Search over 9 crystals that contain potassium for a formation energy of −0.79 eV/atom, within 0.09 eV/atom. One r2SCAN calculation per candidate, run in VASP.

Candidates with their known mean atomic mass:

```
candidate,mean atomic mass (u)
K5Sr2Bi3 (I4/mmm),99.8
KGaTe2 (I-42d),91.0
KAuS (Cmcm),89.4
CsKH2F4 (I422),31.3
K3LaCl6 (Fm-3m),46.9
K3SiF7 (P4/mbm),25.3
KScTi2O6 (Fm-3m),27.6
K2TaNbO6 (P4mm),44.8
KHf2FeO6 (Amm2),54.8
```

Earlier results for crystals that contain potassium show that those with a higher mean atomic mass mostly have a higher formation energy. This guides the choice of the next candidate.

Starting with KScTi2O6: −2.98 eV/atom. Too low, so a crystal with a higher mean atomic mass is next: KAuS (mean atomic mass 89.4 u). It gives −0.89 eV/atom. Linear estimate: target near mean atomic mass 92.4 u. KGaTe2, at 91.0 u, is closest among those left and gives −0.81 eV/atom. The result is close enough to −0.79 eV/atom, and the search ends with this crystal.